### Finding the pressure that gives Zr3Fe4Sb2 (P-62m) a chosen change in volume per atom

The question is at which pressure the change in volume per atom of Zr3Fe4Sb2 (P-62m) reaches -0.932 %, within 0.100 %. Calculations with PBEsol in VASP answer it. The available runs are limited to 1.5, 3, 4.5 and 6 GPa.

Starting at 3 GPa, the value is -1.858 %. This is too low. One run does not show which way to go. So a second run is made at 6 GPa. It gives -3.527 %. A straight line through the last two runs reaches the target at about 1.3 GPa. The nearest setting available is 1.5 GPa. It gives -0.956 %. With this, the target is reached. Three runs were needed in total.